Using PET-MAD-S 1.6 in UPET 0.3.1, we work through 12 crystals of space group P3m1, one at a time, in search of a volume per atom of 17.838 Å³ within 0.400 Å³.

The mean atomic mass of each candidate is already known and appears in the following table.

| candidate | mean atomic mass (u) |
|---|---|
| ZrTa5CN5 | 90 |
| SiGe3Sn4 | 90 |
| Y3Al2BN6 | 35 |
| Zn2BeS3 | 39 |
| LuCdCuAs2 | 100 |
| Ti2AlAg | 58 |
| CuAgB2H8 | 17 |
| Hf3TiAl2C2 | 83 |
| TaSi3C4 | 39 |
| AgPt | 151 |
| GaB2SbAs2 | 60 |
| HfSi4C5 | 35 |

The choice follows a trend from earlier results for crystals of space group P3m1: where the mean atomic mass is higher, the volume per atom is mostly larger as well.

The first candidate is SiGe3Sn4, and its volume per atom comes out as 28.746 Å³. Since the result is too high, the next candidate has a lower mean atomic mass. We choose CuAgB2H8 (17 u) and obtain 9.391 Å³. The last two results, joined by a straight line, point to a mean atomic mass of about 49 u. Among the candidates left, Ti2AlAg with 58 u is nearest, and its result is 16.915 Å³. From a linear estimate through the last two results, the target lies at a mean atomic mass of about 63 u. The closest remaining crystal, GaB2SbAs2 (60 u), gives 18.072 Å³. This crystal is the one the search looks for, so it ends here.